This section searches 9 crystals of two elements for a band gap of 1.71 eV within 0.20 eV. Each candidate is calculated in turn with G0W0@PBEsol in VASP 6.6.1. Before these calculations, the crystal structures are relaxed with r2SCAN+rVV10.

For all candidates, the mean atomic mass is known in advance, as the following table shows.

\begin{tabular}{lrr}
\hline
candidate & structure & mean atomic mass (u) \\
\hline
MoTe2 & P6\_3/mmc & 117.05 \\
AlN & P-6m2 & 20.49 \\
WS2 & R3m & 82.65 \\
Te2C & Pbcn & 89.07 \\
BN & P6\_3/mmc & 12.41 \\
BN & P-6m2 & 12.41 \\
GaN & P-6m2 & 41.87 \\
Te2C & Pa-3 & 89.07 \\
WSe2 & P6\_3/mmc & 113.93 \\
\hline
\end{tabular}

Earlier results for crystals of two elements show that those with a higher mean atomic mass mostly have a smaller band gap. This guides the choice of candidates. The search starts at MoTe2, whose band gap is 1.03 eV. This is too low, so we turn to a crystal with a lower mean atomic mass: Te2C (Pbcn), with 89.07 u, which gives 1.63 eV. With this value within the tolerance, the search has found its crystal after two runs.